The aim was a transverse strain of −0.42 % for AlFeCo2 (Heusler), within 0.04 %, by varying the strain along [111] under uniaxial stress. Calculations used SevenNet-0 in SevenNet. Only -1.5, -0.75, +0.75 and +1.5 % are available as settings for the runs.

At −1.5 %, the result is 0.44 %.

It is known that a crystal that is stretched in one direction usually shrinks across it. The result so far was too high, so the next setting was +0.75 %. This gave −0.22 %.

A straight line through the last two runs points to about +1.43 %. The run at +1.5 %, the nearest setting, gives −0.43 %.

The target was −0.42 %, and this result is within the tolerance. The search ended after three runs.